Among 10 crystals that contain germanium, we look for a mean nearest-neighbour distance of 2.500 Å, with a tolerance of 0.030 Å. The mean nearest-neighbour distance is calculated with PBEsol in CP2K 2026.2, one crystal after another. The known mean atomic mass of each candidate is given in the following table.

| candidate | structure | mean atomic mass (u) |
|---|---|---|
| GeS | rock salt | 52.34 |
| CeNi2Ge2 | I4/mmm | 80.55 |
| Ge6SnC | Cm | 70.81 |
| Hf2GeN4 | P2_1/m | 69.38 |
| ZrSi4Ge4C | R3m | 50.61 |
| Hf3Ge3N8 | P-6 | 61.82 |
| Si3GeC2 | C222_1 | 30.15 |
| Ge3Sn2C | P3m1 | 77.89 |
| LaNbGe3 | P6_3/mmc | 89.94 |
| PtIrGe2 | Pmn2_1 | 133.14 |

Earlier results for crystals that contain germanium show that those with a higher mean atomic mass mostly have a larger mean nearest-neighbour distance. This guides the choice of candidates. For Ge6SnC, the first candidate, the mean nearest-neighbour distance is 2.287 Å. The result is below the target. Next is LaNbGe3, with a higher mean atomic mass of 89.94 u, which gives 2.734 Å. Linear estimation from the last two results points to a mean atomic mass of about 79.93 u. Next is CeNi2Ge2, closest at 80.55 u, giving 2.526 Å. This crystal is the one we were looking for.